### Locating a required defect formation energy among silicon vacancies in crystals that contain germanium

The question is which of 9 silicon vacancies in crystals that contain germanium has a defect formation energy of 1.86 eV, within 0.10 eV. The defect formation energy is calculated for one candidate at a time with MACE-MPA-0 in MACE. The table below lists the outward shift of the neighbours of each candidate, as obtained in earlier calculations.

<table>
<tr><th>candidate</th><th>crystal structure</th><th>defect</th><th>mean outward shift of neighbours (Å)</th></tr>
<tr><td>Ti2SiGe</td><td>P2/m</td><td>Si vacancy, cell of 23 atoms</td><td>-0.03</td></tr>
<tr><td>Ge2SiN4</td><td>P2_1/m</td><td>Si vacancy, cell of 27 atoms</td><td>0.01</td></tr>
<tr><td>SiGe2Sn</td><td>P-4m2</td><td>Si vacancy, cell of 31 atoms</td><td>-0.33</td></tr>
<tr><td>WMoSi2Ge2</td><td>Amm2</td><td>Si vacancy (next to 3 Ge, 3 Mo, 2 Si and 2 W), cell of 35 atoms</td><td>-0.01</td></tr>
<tr><td>SiGe6Sn</td><td>P3m1</td><td>Si vacancy, cell of 31 atoms</td><td>-0.54</td></tr>
<tr><td>V6SiGe</td><td>Pm-3</td><td>Si vacancy, cell of 31 atoms</td><td>-0.02</td></tr>
<tr><td>Si5Ge</td><td>P3m1</td><td>Si vacancy (site 9 of 10), cell of 47 atoms</td><td>0.14</td></tr>
<tr><td>Si7Ge</td><td>Amm2</td><td>Si vacancy (site 3 of 5), cell of 31 atoms</td><td>-0.57</td></tr>
<tr><td>SiGe7</td><td>R3m</td><td>Si vacancy, cell of 31 atoms</td><td>-0.28</td></tr>
</table>

Earlier results for silicon vacancies in crystals that contain germanium show that those with a larger outward shift of the neighbours mostly have a higher defect formation energy. This guides the choice of candidates.

For the Si vacancy in V6SiGe, the first candidate, the result is 4.61 eV. As the value is too high, a candidate with a smaller outward shift of the neighbours is selected, namely the Si vacancy in SiGe2Sn, with -0.33 Å. Its result is 1.17 eV. On a linear estimate from the last two results, the target corresponds to an outward shift of the neighbours of about -0.27 Å. The nearest remaining candidate is the Si vacancy in SiGe7, with -0.28 Å. It gives 1.85 eV. This satisfies the tolerance, so the crystal is the one sought. The search required three runs in total.